This section searches 9 crystals of space group Cmmm for a Grüneisen parameter of 1.58 ± 0.01. Calculations use PBEsol in Quantum ESPRESSO 7.5, one candidate at a time. For each candidate, the formation energy from earlier calculations is listed below.

```
candidate  formation energy (eV/atom)
TaAl                            −0.23
Si2GeSnO8                       −2.19
Si3GeO8                         −2.53
Si3SnO8                         −2.43
WMo                              0.00
Si2SnPbO8                       −1.90
VAl                             −0.22
NbAl                            −0.30
VMo                             −0.10
```

In earlier results for crystals of space group Cmmm, formation energy and Grüneisen parameter mostly rise together: a higher formation energy means a larger Grüneisen parameter. This informs which candidate is tried.

The search starts with Si3GeO8, which gives 1.24. Too low. Next candidate with a higher formation energy: NbAl (−0.30 eV/atom), result 1.55. A straight line through the last two results puts the target at a formation energy of about −0.08 eV/atom. Of the candidates left, VMo comes nearest, at −0.10 eV/atom, and it gives 1.58. Search complete: this crystal meets 1.58.